## The effective hole mass of crystals of space group R3m that contain sulfur: a screening for a specified value

This search aims to identify, among 10 crystals of space group R3m that contain sulfur, one whose effective hole mass equals 0.20 mₑ within 0.02 mₑ. The effective hole mass of each candidate is computed individually with PBEsol in Quantum ESPRESSO.

The table below lists the minimum direct gap of each candidate, as obtained in earlier calculations.

```
candidate   minimum direct gap (eV)
Zn3BeSeS3                       1.8
MgZn3SeS3                       1.6
CaMgSO                          2.1
SrMgSO                          2.2
BaMgSO                          2.5
Cu3TeS3Cl                       0.8
ZnCd3Se2S2                      0.5
Zn5SeS4                         1.5
Zn5Te4S                         0.5
ZnAlAsS                         1.2
```

For crystals of space group R3m that contain sulfur, the effective hole mass is mostly larger where the minimum direct gap is larger, according to earlier results. This relation informs the selection. The first candidate is MgZn3SeS3, with a calculated effective hole mass of 0.38 mₑ. As the value is too high, a candidate with a smaller minimum direct gap is selected, namely Cu3TeS3Cl, with 0.8 eV. Its result is 0.79 mₑ. Contrary to the rule of thumb, the calculation for Cu3TeS3Cl moved the result away from the target. The minimum direct gap is thus not all that matters, and further candidates are examined. Because the result lies above the target, the choice falls on a crystal with a smaller minimum direct gap, namely ZnCd3Se2S2 (0.5 eV). The calculated value is 0.21 mₑ. With this result inside the tolerance, the search identifies this crystal as the one sought.